## Among crystals of space group Cm that contain arsenic: which crystal has the minimum optical phonon frequency we need

We have 12 crystals of space group Cm that contain arsenic to choose from. We want one with a minimum optical phonon frequency of 48 cm⁻¹, give or take 2 cm⁻¹. Each candidate is calculated in turn with PET-OMat-S in UPET 0.3.1.

Here is the bulk modulus of each candidate, as found in earlier calculations.

| candidate | bulk modulus (GPa) |
|---|---|
| Al4Ga4As3P5 | 72 |
| Ga6AsN5 | 129 |
| AlGa2As3 | 62 |
| AlGa2In2As5 | 55 |
| AlIn4SbAs5P | 45 |
| Ga6SbAs5 | 54 |
| K3Na3Cu6As4 | 24 |
| AlGa5As3P3 | 67 |
| TaNb3Sb2As2 | 145 |
| Al6SbAs5 | 65 |
| Al3InBi3As | 42 |
| In6SbAs5 | 45 |

To choose, we use what earlier results show for crystals of space group Cm that contain arsenic. Those with a higher bulk modulus mostly have a higher minimum optical phonon frequency as well.

First candidate: TaNb3Sb2As2. Its minimum optical phonon frequency is 90 cm⁻¹.

The result is too high. We move to a lower bulk modulus and take AlGa5As3P3 (67 GPa). It gives 66 cm⁻¹.

That is too high. So next we pick a crystal with a lower bulk modulus: Al3InBi3As, at 42 GPa. It gives 24 cm⁻¹.

Draw a straight line through the last two results. It reaches the target near a bulk modulus of 56 GPa. The closest remaining candidate is AlGa2In2As5 (55 GPa), and it gives 47 cm⁻¹.

It meets the target within the tolerance. We have found our crystal.